Which of 10 crystals of space group R3m has a volume per atom of 12.538 Å³ within 0.500 Å³? The volume per atom is calculated with PBE in VASP, one candidate at a time. The known mean atomic mass of the candidates is as follows:

```
candidate     mean atomic mass (u)
ZnAlInS4                      47.9
Ga6InSb7                      99.0
ZnCdSe2                       83.9
BaCdSO                        74.4
Fe3PO7                        28.2
CuSnTeSe                      97.2
TaSi4Ge4C                     59.6
Zr2Si3Ge5                     63.0
SrMgSO                        40.0
Al2In3Bi2As3                 104.1
```

For crystals of space group R3m, earlier results indicate that the volume per atom is mostly larger where the mean atomic mass is higher. This guides the choice.

The first candidate, TaSi4Ge4C, gives 19.800 Å³. The value exceeds the target, so Fe3PO7, with a lower mean atomic mass of 28.2 u, comes next and gives 12.190 Å³. This result is within tolerance of the target, so this is the crystal sought.